At what strain along [001] under uniaxial stress does Au3Pd (I4/mmm) get a uniaxial stress of 0.81 GPa, within 0.08 GPa? Calculations with EAM in LAMMPS answer that. Settings other than -1.5, -0.75, +0.75 and +1.5 % could not be run, so only those values are covered.

Starting at -0.75 %, the result is -0.37 GPa.

The value so far is too low. Since more stretching needs more tensile stress, the next setting to try is +0.75 %, which gave 0.38 GPa.

The last two results, joined by a straight line, hit the target at roughly +1.61 %. So next is +1.5 %, giving 0.78 GPa.

That is within tolerance of the target, so the search stops here.